**Dependence of the band gap of ZnF2 (rutile) on the share of Zn replaced by Mg**

The question here is which share of Zn replaced by Mg gives ZnF2 (rutile) a band gap of 5.29 eV, within 0.20 eV. It is answered by a series of PBEsol calculations in GPAW 26.7.0. Calculations are available only at the settings 0, 25, 50, 75 and 100 %.

The initial run is made at 25 % and gives 3.95 eV. The first result falls short of the target. To learn which way the value changes, a second run is made at 0 %, and it yields 3.37 eV. A linear estimate from the last two results places the target near 83 %. The closest setting that can be used is 75 %, and it yields 5.40 eV. This is close enough to the target of 5.29 eV, and the search stops.